We search 10 crystals that contain gallium for a crystal whose Young's modulus is 167.14 GPa to within 7.00 GPa. Each candidate is calculated separately with MACE-MPA-0, using MACE 0.3.16. For each candidate, the volume per atom is available from earlier calculations:

| candidate | volume per atom (Å³) |
|---|---|
| Li2GaInS4 (I-4) | 22.001 |
| Ga2CuAgO4 (P-6m2) | 12.011 |
| Ga2PN (Pmn2_1) | 16.041 |
| AlGa2As3 (Cc) | 23.650 |
| Sc8GaInN10 (P-1) | 11.436 |
| GaAl3As4 (P-43m) | 23.484 |
| Ga3InAs4 (Pm-3m) | 20.270 |
| Sc2AlGa3N6 (Pm) | 10.203 |
| Ta2Ga (P6_3/mmc) | 16.984 |
| LaAlGa2O6 (R3) | 11.172 |

Among crystals that contain gallium, a larger volume per atom has mostly gone with a lower Young's modulus in earlier results. This guides which candidate to try next.

1. Sc2AlGa3N6 is the first candidate. Its result is 257.31 GPa.
2. The result is too high. Going to a larger volume per atom leads us to Ga2PN (volume per atom 16.041 Å³), with a result of 91.30 GPa.
3. From a straight line through the two most recent results, the target corresponds to a volume per atom of about 13.374 Å³. The closest remaining crystal is Ga2CuAgO4 (12.011 Å³), with a result of 139.31 GPa.
4. This is too low, so we move to a crystal with a smaller volume per atom: LaAlGa2O6, with 11.172 Å³. It gives 170.55 GPa.

This crystal therefore meets the target of 167.14 GPa, and the search is complete.